Choosing the biaxial strain in the (001) plane that gives WO3 (ReO3 type) a wanted band gap

This search concerns WO3 (ReO3 type) and its band gap. The target is 0.880 eV, with a tolerance of 0.008 eV. The setting to vary is the biaxial strain in the (001) plane, and the runs use G0W0@PBE in VASP 6.6.1. All structures had already been relaxed with PBE. This is a different method from the one used for the values. The available settings are limited to -2, -1, 0, +1 and +2 %.

A first calculation at 0 % yields 0.856 eV. The result is below the target. A single run gives no direction. So a second run follows at −2 %, and it gives 0.902 eV. Drawing a straight line through the last two results gives about −1.0 % for the target. The nearest setting available is −1 %. It yields 0.875 eV. This value is close enough to 0.880 eV. The search ends after three runs.